**A screen of crystals that contain sulfur by band gap**

The question here is which of 9 crystals that contain sulfur reaches a band gap of 5.2 eV, within 0.1 eV. Candidates are calculated one after the other with PBE0@PBE, using GPAW 26.7.0. The geometries were not relaxed with the method used for the values here, but with PBEsol.

Each candidate's mean atomic mass was available from the start and is listed below.

| candidate | mean atomic mass (u) |
|---|---|
| Mg5HgTe5S (Cm) | 82.68 |
| CdHgS2 (P-4m2) | 94.28 |
| MgS (wurtzite) | 28.18 |
| Mg3SeS2 (I-4m2) | 36.00 |
| LiGaS2 (R3m) | 35.20 |
| ZnCd3S4 (Cm) | 66.36 |
| Cs2PdPt2S4 (C2/m) | 98.96 |
| Nb2ZnCdS7 (C2) | 53.46 |
| Na4SeS (P4/mmm) | 33.83 |

Within crystals that contain sulfur, previous results show an opposite trend between the two properties: as the mean atomic mass increases, the band gap mostly decreases. The next candidate is chosen with this in mind. The first candidate is Cs2PdPt2S4, and its band gap comes out as 3.0 eV. That is below the target. The next candidate therefore has a lower mean atomic mass: Mg3SeS2, at 36.00 u, which gives 4.7 eV. To bring the result up, the search picks a crystal with a lower mean atomic mass: MgS (28.18 u). It gives 5.2 eV. This is the crystal that was looked for, found after three runs.